# A search among crystals that contain strontium for a chosen formation energy

To find a crystal among 11 crystals that contain strontium with a formation energy of −2.7636 eV/atom, within 0.1000 eV/atom, the candidates were calculated one by one with r2SCAN, using VASP.

For each candidate, the mean nearest-neighbour distance from earlier calculations is collected in the table below.

| candidate | mean nearest-neighbour distance (Å) |
|---|---|
| Sr6GeO8 (Fm-3m) | 2.272 |
| KSrZrNbO6 (P4/nmm) | 2.174 |
| Sr2Ca2As2O (I4/mmm) | 2.637 |
| SrSbP (P4/nmm) | 2.657 |
| SrTi2PbO6 (Fm-3m) | 2.126 |
| BaSrGe (half-Heusler) | 3.405 |
| Sr4Nb2O9 (P-3m1) | 2.124 |
| Sr3HfSn2O9 (P4/mmm) | 2.203 |
| SrCaPt10 (P6/mmm) | 2.760 |
| SrZr2PbO6 (P4/mmm) | 2.245 |
| Sr2MnMoO6 (Fm-3m) | 2.117 |

Earlier results for crystals that contain strontium showed that those with a larger mean nearest-neighbour distance mostly had a higher formation energy, and this guided the choice of candidates.

Starting with Sr2Ca2As2O, the formation energy was found to be −1.7909 eV/atom. To bring the value down, the search moved to a smaller mean nearest-neighbour distance: Sr6GeO8, with 2.272 Å, gave −2.7636 eV/atom. The search therefore ended with this crystal, which came within the tolerance of the target.